Finding the number of layers that gives WTeS (P-3m1) a wanted minimum direct gap

We want the minimum direct gap of WTeS (P-3m1) to come to 1.655 eV, within 0.010 eV, by changing the number of layers. Calculations with LDA in GPAW show when it does. The structures themselves were relaxed with PBE+D3(BJ), not with the method used for the values. Keep in mind that runs can be done at 1, 2, 3 and 5 layers and nowhere in between.

The search begins at 3 layers, which gives 1.494 eV. We are too low, and a single run says nothing about the direction. So we also run at 2 layers, which gives 1.621 eV. That step went the right way but not far enough, so we go on to 1 layer. It gives 1.651 eV. That is close enough to the target of 1.655 eV, and we are done after three runs.